### Finding the shear strain between [001] and [010] that gives Al2Ga2AsP3 (Amm2) a wanted mean nearest-neighbour distance

At which shear strain between [001] and [010] does the mean nearest-neighbour distance of Al2Ga2AsP3 (Amm2) reach 2.3684 Å, within 0.0007 Å? This is answered with PBEsol calculations in Quantum ESPRESSO 7.5. The available settings are 0, +1.8, +3.6 and +5.4 %. Runs at other values are not possible.

A first calculation at 0 % gives 2.3715 Å. Next run: +3.6 %, which gives 2.3630 Å. It was chosen because the first run used a setting at one end of the range and gave too high a value, so all remaining candidates lie on one side. A linear estimate through the two latest runs points to about +1.3 %. Taking the nearest setting, +1.8 %, we obtain 2.3681 Å. The run at +1.8 % gives 2.3681 Å, close enough to 2.3684 Å. The search is finished after three runs.